At what pressure does the density of CaGa5 (F-43m) come to 5.17 g/cm³, within 0.01 g/cm³? To answer this, we carried out PBE calculations with GPAW 26.7.0. The setting can take only the values 0, 0.5, 1 and 2 GPa, and no other values were available for the calculations.

We started at 1 GPa, which gives 5.27 g/cm³. At this point the value is too high. It is known that pressure raises the density. Following this, we chose 0.5 GPa, which gives 5.22 g/cm³.

The linear estimate based on the last two runs is about 0.00 GPa. At 0 GPa, the nearest setting available, the result is 5.17 g/cm³. The result falls within the tolerance, which completes the search after three runs.